At which share of Sb replaced by P does the volume per atom of Al5In2Sb6As (Cm) reach 26.977 Å³, within 0.400 Å³? Calculations with PBEsol in the unnamed code answer this. Calculations can be done at 0, 33.3, 50, 83.3 and 100 % and at no other setting.

The first value, obtained at 50 %, is 25.448 Å³. The value is too low. Since a single run does not show the direction, a second one follows at 83.3 % and gives 23.164 Å³. By a linear estimate from the last two runs, the target lies at about 28 %. The next run is at 33.3 %, the nearest available setting, and gives 26.747 Å³. With this value the target of 26.977 Å³ is met, and no further run is needed.